## Finding a target elastic constant C11 among crystals of space group R3m

We look for a crystal with an elastic constant C11 of 112.10 GPa, within 8.00 GPa. There are 12 crystals of space group R3m to choose from. Each candidate is calculated on its own, with PBEsol in the unnamed plane-wave code.

Here is the mean nearest-neighbour distance for each candidate, taken from earlier calculations.

| candidate | mean nearest-neighbour distance (Å) |
|---|---|
| Sc3GaInN5 | 2.214 |
| CdSnSeS | 2.794 |
| Ga2In5As7 | 2.560 |
| NaScNCl | 2.375 |
| ZrVC | 2.111 |
| AgAuSn | 2.833 |
| AlIn4As2P3 | 2.511 |
| ZrNbC | 2.205 |
| ScAlSb2O6 | 1.957 |
| In5Sb4As | 2.764 |
| MgGaInO4 | 1.987 |
| AlInAs2 | 2.498 |

Earlier results for crystals of space group R3m show a pattern. Those with a larger mean nearest-neighbour distance mostly have a lower elastic constant C11. This guides our choice.

Candidate 1 is NaScNCl. We get an elastic constant C11 of 172.22 GPa. Too high. We move to a larger mean nearest-neighbour distance and choose Ga2In5As7, whose mean nearest-neighbour distance is 2.560 Å. The result is 100.25 GPa. We draw a straight line through the last two results. It points to a mean nearest-neighbour distance of about 2.530 Å. The closest remaining crystal is AlIn4As2P3 (2.511 Å). Its result is 113.17 GPa. The search ends here, after three runs. This is the crystal we looked for.